## The density of crystals that contain indium and the search for a set value

Which of 12 crystals that contain indium has a density of 9.46 g/cm³, within 0.20 g/cm³? We calculate the density with PBEsol in the unnamed plane-wave code, one candidate at a time. The table below gives the mean atomic mass of all candidates. These values are known beforehand.

```
candidate	structure	mean atomic mass (u)
In2Se3	Immm	93.31
In4Cu4TeSe3S4	P1	75.39
AlInBAs3	Cm	62.90
BaMn2In2	I4/mmm	95.37
Al3InN4	C2/m	31.47
In4Au	I4/mmm	131.25
ScAlGa4In2S12	P1	48.26
GaIn3P4	Pm-3m	67.26
In2BSb3	P-3m1	100.95
InNi3	Cu3Au type	72.72
VInO3	Pnma	42.75
AlIn4P5	R3m	64.11
```

In crystals that contain indium, mean atomic mass and density mostly rise together: a higher mean atomic mass goes with a higher density. Earlier results show this, and we use it here.

First candidate: ScAlGa4In2S12. Result: 3.95 g/cm³.

The result is below the target. Next: a crystal with a higher mean atomic mass, namely In2BSb3 (100.95 u). Result: 7.15 g/cm³.

Too low. We move to a higher mean atomic mass and pick In4Au, whose mean atomic mass is 131.25 u. This gives 9.33 g/cm³.

The result is within the tolerance of the target. We have found the crystal.